Calculations with rev-vdW-DF2 in VASP are used to identify the biaxial strain in the (100) plane that brings the mean nearest-neighbour distance of HfPtSe4 (C2/m) to 2.578 Å, within 0.001 Å. Calculations can be performed only at the following settings: -2, -1, 0, +1 and +2 %.

A first calculation is carried out at 0 % and returns 2.585 Å. The result so far is too high. The relation that stretching a crystal usually moves its atoms apart determines the side on which the search continues, and the calculation at −1 % yields 2.581 Å. A straight line fitted to the last two values meets the target at approximately −1.8 %. The run at −2 %, the setting closest to this estimate, returns 2.578 Å. This agrees with the target within the tolerance, so no further calculation is required.

The following table summarizes all runs in the order in which they were performed.

| strain (%) | mean nearest-neighbour distance (Å) |
|---|---|
| 0 | 2.585 |
| −1 | 2.581 |
| −2 | 2.578 |